# Search among crystals that contain indium for a specified band gap

Using the unnamed code with PBE, 11 crystals that contain indium are screened one at a time for a band gap of 0.627 eV, within 0.090 eV.

The mean atomic mass of every candidate is already known and is listed below.

```json
[
  {"candidate": "AlInO3 (R3)", "mean atomic mass (u)": 38.0},
  {"candidate": "Sc2GaInN4 (P3m1)", "mean atomic mass (u)": 41.3},
  {"candidate": "AlIn2N3 (Cm)", "mean atomic mass (u)": 49.8},
  {"candidate": "In2Ni3Cu (P-6m2)", "mean atomic mass (u)": 78.2},
  {"candidate": "AlInO3 (P6_3/mmc)", "mean atomic mass (u)": 38.0},
  {"candidate": "ScInN2 (P3m1)", "mean atomic mass (u)": 46.9},
  {"candidate": "InGaZnO4 (R3m)", "mean atomic mass (u)": 44.8},
  {"candidate": "TiNbInC (P-6m2)", "mean atomic mass (u)": 66.9},
  {"candidate": "Ga3InCd2O8 (R-3m)", "mean atomic mass (u)": 48.3},
  {"candidate": "Zn2Al3InO8 (Cm)", "mean atomic mass (u)": 32.5},
  {"candidate": "In3CuAu2PdSn (Pm)", "mean atomic mass (u)": 128.4}
]
```

Earlier results for crystals that contain indium show that those with a higher mean atomic mass mostly have a smaller band gap. This guides the choice of candidates.

Starting with ScInN2 gives a band gap of 1.389 eV. Next, TiNbInC, picked for its higher mean atomic mass of 66.9 u because the last value was too high. It returns 0.000 eV. From the last two results, a linear estimate calls for a mean atomic mass of roughly 57.9 u. Next is AlIn2N3, with 49.8 u, returning 0.625 eV. Since this crystal fits, the search stops after three runs.